This search looks for the biaxial strain in the (0001) plane that brings the density of states near the Fermi level of LaCo5 (P6/mmm) to 1.603 states/eV per atom. A deviation of up to 0.006 states/eV per atom is accepted. All runs use vdW-DF2 in SIESTA. The atomic positions and cell shapes were taken from a prior PBE relaxation. Calculations could be carried out at -2, -1, 0, +1 and +2 % and at no other settings.

The starting point is 0 %. It gives 1.637 states/eV per atom. The result is above the target. With only one point, the direction is unknown. A run at −1 % gives 1.599 states/eV per atom. This is close enough to the target value of 1.603 states/eV per atom. The search therefore ends. An interpolation between the runs places an exact value of 1.603 states/eV per atom near −0.89 %.